Here the pressure is varied until the mean nearest-neighbour distance of Na2SnPbI6 (P4/mmm) comes to 3.1632 Å, allowing 0.0100 Å either way. Each run is a PET-OMAD-S calculation in UPET. Of all the settings one might want, only 0, 1.5, 3 and 6 GPa can actually be computed.

I started at 0 GPa, which gives 3.3150 Å.

Here it helps to recall that pressure usually brings the atoms closer together. The value is currently too high, so the next run uses 3 GPa and gives 3.1675 Å.

That falls within the tolerance around the target, which ends the search.